# Screening crystals of three elements by volume per atom

The question was which of 12 crystals of three elements reaches a volume per atom of 27.49 Å³ within 1.00 Å³, and we answered it by calculating one candidate at a time with PBE in VASP. Below, each candidate is shown with its known mean atomic mass.

```
candidate	structure	mean atomic mass (u)
LiTmH4	Cmmm	30
SnPb3O4	I4mm	101
MgCd2Te3	P3m1	105
SnBr4Cl	F-43m	79
TiSn2Te4	P4/mmm	114
Li3BrO	Pm-3m	23
AlIn3Sb2	P4/mmm	102
HfHCl3	Pc	57
Li3Ta2O	P6/mmm	66
BeTlCl2	C2/m	71
PrYSe3	Cmmm	93
AlB2H2	Immm	10
```

The choice is guided by earlier results for crystals of three elements, in which a higher mean atomic mass mostly came with a larger volume per atom.

The first candidate is PrYSe3, whose volume per atom comes out as 31.45 Å³.

This is too high, so we turned to a crystal with a lower mean atomic mass: BeTlCl2, whose mean atomic mass is 71 u, gives 27.79 Å³.

The target, 27.49 Å³, is thus matched within the tolerance, and the search ends with this crystal after two runs.